Matching a target maximum atomic spin moment within crystals with the Heusler structure

Using WC in GPAW, candidates among 10 crystals with the Heusler structure are calculated one by one until one has a maximum atomic spin moment within 0.10 μB of 2.30 μB.

From earlier calculations, the candidates have the densities of states near the Fermi level shown in the table.

| candidate | DOS within 0.2 eV of the Fermi level (states/eV per atom) |
|---|---|
| MnInNi2 | 0.67 |
| CrAlFe2 | 1.16 |
| TiAlFe2 | 0.90 |
| MnGaPt2 | 0.51 |
| AlFe2Mo | 0.95 |
| MnGaNi2 | 0.68 |
| MnNi2Sb | 0.54 |
| MnGaPd2 | 0.49 |
| MnNi2Sn | 0.67 |
| VFe2Si | 0.94 |

To choose the next candidate, use the trend seen earlier for crystals with the Heusler structure: those with a higher density of states near the Fermi level mostly have a smaller maximum atomic spin moment.

1. Starting with AlFe2Mo, the result is 0.43 μB.
2. Since the value is too low, the search moves to a lower density of states near the Fermi level. The choice is MnInNi2 (0.67 states/eV per atom), which gives 3.37 μB.
3. Since the value is too high, the search moves to a higher density of states near the Fermi level. The choice is VFe2Si (0.94 states/eV per atom), which gives 0.45 μB.
4. The result lies below the target, so MnGaNi2, whose density of states near the Fermi level is lower at 0.68 states/eV per atom, is tried. It gives 3.19 μB.
5. Too high. Next is TiAlFe2, chosen for its higher density of states near the Fermi level of 0.90 states/eV per atom, and it gives 0.57 μB.

Based on the results so far and the search rule, the density of states near the Fermi level of the wanted crystal should lie between 0.68 states/eV per atom and 0.90 states/eV per atom. None of the untried candidates has a value there, so the search stops without a result. The closest value, 3.19 μB, belongs to MnGaNi2.